Finding the biaxial strain in the (111) plane that gives AlN (zinc blende) a chosen density

For AlN (zinc blende), the question is which biaxial strain in the (111) plane gives a density of 3.13 g/cm³ within 0.01 g/cm³. It is answered with PBEsol calculations, run in VASP. Runs are possible at 0, +0.75, +1.5 and +2.25 %, and not at any setting in between.

At +1.5 %, the first run yields 3.17 g/cm³. It is known that stretching a crystal usually lowers its density. As the value obtained so far is too high, the search moves to +2.25 %, and the result there is 3.13 g/cm³. Since this falls within the tolerance, the search is complete after two runs.